### Which biaxial strain in the (100) plane brings the density of states near the Fermi level of InCo2Sb (C2/m) to a set value

For InCo2Sb (C2/m), the density of states near the Fermi level is to be brought to 0.88 states/eV per atom, within 0.02 states/eV per atom, by choosing the biaxial strain in the (100) plane. Calculations with PBEsol in VASP at different settings settle the question. Calculations are available only at -4.5, -3, -1.5 and 0 %, so the answer has to be chosen from among these settings.

At 0 %, the first run gives a value of 0.75 states/eV per atom.

We started at one end of the available settings, and the value there is too low. Only the settings on the opposite side can help, so the next run uses -3 % and yields 0.87 states/eV per atom.

Since this lies within the tolerance of the target value, we stop here, having made two runs in total.